Using SevenNet with SevenNet-l3i5, I looked for the biaxial strain in the (010) plane at which the mean nearest-neighbour distance of Si2GeO6 (C222) came to 1.6453 Å, allowing a deviation of 0.0006 Å. The calculations could only be run at 0, +1, +2 and +3 %.

At 0 %, the first result was 1.6367 Å. With the result too low, I used the fact that stretching a crystal usually moves its atoms apart to pick the side of the next step. +1 % gave 1.6409 Å. The last two runs, joined by a straight line, pointed to about +2.0 %. The closest setting I could use was +2 %, and it gave 1.6450 Å. The result was within the tolerance, which ended the search after three runs.

Below is the full list of runs, in the same order as they were made.

| strain (%) | mean nearest-neighbour distance (Å) |
|---|---|
| 0 | 1.6367 |
| 1 | 1.6409 |
| 2 | 1.6450 |